Among 12 crystals of space group P3m1, we searched for one with a maximum zone-centre phonon frequency without LO shift of 235.77 cm⁻¹, within 20.00 cm⁻¹, calculating one candidate at a time with VASP 6.6.1 at the AM05 level. For each candidate, the table below gives the mean nearest-neighbour distance obtained in earlier calculations.

```
candidate  mean nearest-neighbour distance (Å)
SiGe                                    2.3911
ScAlN2                                  1.9402
SiGe3                                   2.4280
AlAgTe2                                 2.7340
Al2PN                                   2.0247
AlBN2                                   1.6409
In2SbAs                                 2.6949
AlAgS2                                  2.3994
LiAgF2                                  1.9325
AlCuTe2                                 2.5586
GaAlAs2                                 2.4558
CdHgSeS                                 2.5796
```

Earlier results for crystals of space group P3m1 show that those with a larger mean nearest-neighbour distance mostly have a lower maximum zone-centre phonon frequency without LO shift. This guides the choice among the candidates.

Calculated first, ScAlN2 has a maximum zone-centre phonon frequency without LO shift of 661.93 cm⁻¹. With the result above the target, we turned to CdHgSeS, whose mean nearest-neighbour distance of 2.5796 Å is larger, and found 244.85 cm⁻¹. Since this lies within the tolerance, this crystal is the one that was looked for, and two runs were needed in all.